To find a crystal with a maximum zone-centre phonon frequency without LO shift of 438.69 cm⁻¹ (within 20.00 cm⁻¹) among 13 crystals that contain magnesium, I ran MACE-MPA-0 calculations in MACE, one candidate after another.

Earlier calculations already give us the bulk modulus for every candidate, listed here:

| candidate | bulk modulus (GPa) |
|---|---|
| Mg2AgAu (Heusler) | 66 |
| Mg2Mn4SeS5 (P3m1) | 47 |
| Mg3Cu8Pd (P-4m2) | 96 |
| SrMgCuAs2 (P3m1) | 49 |
| Mg3Zn2CuO6 (Cm) | 121 |
| LaMgBiSb (P4/nmm) | 47 |
| MgO (zinc blende) | 114 |
| MgZn4O5 (I-4) | 127 |
| MgHg3S4 (Pm) | 49 |
| MgMn5Ir2 (Amm2) | 90 |
| Mg2Ni (I4/mcm) | 59 |
| Mg2ZnHg3O6 (C2/m) | 89 |
| Mg2HfSiO6 (R3) | 148 |

Among crystals that contain magnesium, a higher bulk modulus usually goes with a higher maximum zone-centre phonon frequency without LO shift, at least in earlier results. That steered which candidates I picked.

First up was Mg2AgAu, at 227.24 cm⁻¹. The value falls short, which calls for a higher bulk modulus. MgO, with 114 GPa, gave 446.96 cm⁻¹. This crystal fits the target, so no further candidates needed checking.